Among 11 films with (010) faces, we seek one whose electron affinity is 4.098 eV, within 0.100 eV. Calculations with PBE in VASP check the candidates one at a time. Earlier calculations supply one number per candidate: its band gap. The table gives these numbers.

| candidate | crystal structure | film | band gap (eV) |
|---|---|---|---|
| ScAl2GaN4(010) | Cm | 8.1 Å | 2.175 |
| SnO2(010) | Pbcn | 5.8 Å | 1.089 |
| TaPO(010) | P2_1/c | 5.7 Å | 0.172 |
| Ge2SiN4(010) | P2_1/m | 4.6 Å | 0.499 |
| HfO2(010) | Pca2_1 | 15.2 Å | 3.571 |
| Sc2GaN3(010) | Immm | 6.8 Å | 1.001 |
| MgSiN2(010) | Pna2_1 | 9.7 Å | 2.877 |
| TiSiO4(010) | Cmmm | 12.7 Å | 1.117 |
| ZrTiN2O(010) | Cc | 8.1 Å | 1.760 |
| Ca2PbO4(010) | Pbam | 9.9 Å | 1.604 |
| In4As2PN(010) | Cm | 10.3 Å | 0.489 |

The choice follows a trend seen in earlier results for films with (010) faces. In these crystals, the electron affinity mostly falls as the band gap rises. A larger band gap usually means a smaller electron affinity.

The first candidate is TiSiO4(010). Its electron affinity comes out at 6.517 eV.

Too high. MgSiN2(010) has a larger band gap, namely 2.877 eV, so it comes next. It gives 2.604 eV.

A straight line through the last two results puts the target at a band gap of about 2.205 eV. Of the crystals left, ScAl2GaN4(010) comes closest, at 2.175 eV. It gives 2.776 eV.

That is too low. So the next crystal should have a smaller band gap. We pick Ca2PbO4(010), with 1.604 eV. It gives 3.634 eV.

The search has not found the crystal it was after. Its band gap should be between 1.117 eV and 1.604 eV, judging by the results so far and by the rule that steered the search. None of the candidates not yet tried lies there. The nearest result was for Ca2PbO4(010), at 3.634 eV.